The task is to find out at which pressure the lattice parameter a of GaInO3 (I4/mcm) equals 5.445 Å, within 0.009 Å, using calculations with PBEsol in VASP. The available settings are 0, 3, 6, 9 and 12 GPa, and runs can only be done at these values.

At 6 GPa, the first calculation gives 5.345 Å. The current result is too low. We can use what we know, namely that pressure usually shortens the lattice parameters, to pick 3 GPa as the next setting. It gives 5.389 Å. If we draw a straight line through the last two results, it hits the target at about -0.8 GPa. We run the nearest available setting, 0 GPa, and get 5.441 Å. That is close enough to the target of 5.445 Å, so the search stops here after three runs.

Here are all the runs from this walkthrough, shown in the order we ran them.

| pressure (GPa) | a (Å) |
|---|---|
| 6 | 5.345 |
| 3 | 5.389 |
| 0 | 5.441 |